# Searching films that contain antimony for a given ionisation energy

Which crystal, of 11 films that contain antimony, reaches an ionisation energy of 3.79 eV, within 0.05 eV? Candidates are calculated singly with PBE+D4 in CP2K. The crystal structures were relaxed beforehand with PBE. From earlier calculations, the band gap is known for every candidate:

| candidate | crystal structure | film | band gap (eV) |
|---|---|---|---|
| BiSb2I2Br(100) | P2_1 | 8.7 Å | 1.2 |
| BaCd2Sb2(11-20) | P-3m1 | 7.3 Å | 0.5 |
| Al4SbAs2P(11-20) | – | 8 Å, Sb at the surface | 1.0 |
| Al4SbAsP2(010) | Cm | 4.1 Å | 2.0 |
| Al9SbAs2N6(100) | – | 10 Å, Sb at the surface | 1.3 |
| Al8SbAs4P2N(11-20) | – | 8 Å, N at the surface | 1.2 |
| AlGa3SbAs3(11-20) | P3m1 | 10.3 Å | 1.0 |
| In2SbAs(100) | Pmn2_1 | 9.1 Å | 0.8 |
| Al8BiSbAs4P2(11-20) | – | 8 Å, Bi at the surface | 0.9 |
| Ga2SbP(11-20) | R3m | 4.1 Å | 1.4 |
| BiSbO4(010) | Cmmm | 7.4 Å | 1.6 |

Among films that contain antimony, a larger band gap has mostly gone with a higher ionisation energy in earlier results. The choice follows this trend. First: In2SbAs(100). Result: 4.66 eV. Too high. Next comes BaCd2Sb2(11-20), with a smaller band gap of 0.5 eV. Result: 3.76 eV. This crystal meets the target of 3.79 eV, and the search ends after two runs.